**Finding the pressure that gives Cd2GeSnO6 (R3) a chosen lattice parameter c**

We want the lattice parameter c of Cd2GeSnO6 (R3) to come to 13.251 Å, give or take 0.030 Å, by changing the pressure. Each run is a calculation with PET-OMAD-S in UPET. Only the following settings are available for runs: 0, 4, 8, 12 and 16 GPa.

At 0 GPa, the starting point, the result is 13.445 Å. Here pressure usually shortens the lattice parameters. With the value so far too high, that places the next run at 4 GPa, and the result there is 13.251 Å. The value falls within the tolerance, so no further runs are needed. In all, the search took two runs.